Screening crystals that contain tin by Fermi velocity

We search 9 crystals that contain tin for one with a Fermi velocity of 8.69 ×10⁵ m/s, within 0.20 ×10⁵ m/s. Each candidate is calculated in turn with RPBE in GPAW 26.7.0.

Here are the mean nearest-neighbour distances of the candidates, from calculations done before.

```
candidate         mean nearest-neighbour distance (Å)
Ni2AgSn (F-43m)                                2.7207
IrSn (NiAs type)                               2.7362
FeSn2 (P4/mmm)                                 2.7834
AgPd2Sn (F-43m)                                2.8495
SiSn (R-3m)                                    2.5976
AgAu2Sn (F-43m)                                2.9853
Co2AgSn (F-43m)                                2.7324
PtSn (NiAs type)                               2.7847
Cu2AgSn (P-6m2)                                2.6078
```

Earlier results for crystals that contain tin show that those with a larger mean nearest-neighbour distance mostly have a higher Fermi velocity. This guides the choice of candidates.

The first candidate is AgAu2Sn, and its Fermi velocity comes out as 9.49 ×10⁵ m/s. We need a lower value, so we choose AgPd2Sn with its smaller mean nearest-neighbour distance of 2.8495 Å. It gives 8.59 ×10⁵ m/s. This crystal is the one we were looking for.